Adjusting pressure to reach a chosen mean nearest-neighbour distance in LiZnPS4 (I-4)

Here the pressure is varied until the calculated mean nearest-neighbour distance of LiZnPS4 (I-4) lies within 0.0008 Å of 2.1377 Å. All runs use r2SCAN in the unnamed code. The available settings are 0, 0.5, 1 and 2 GPa, and runs at any other setting are not possible.

The search begins at 0 GPa, where the calculation gives 2.1466 Å. It is known that pressure usually brings the atoms closer together. With the value so far too high, the workflow continues on the side this indicates and calculates 1 GPa, which yields 2.1377 Å. The result is within the tolerance, so the workflow accepts it and stops the search.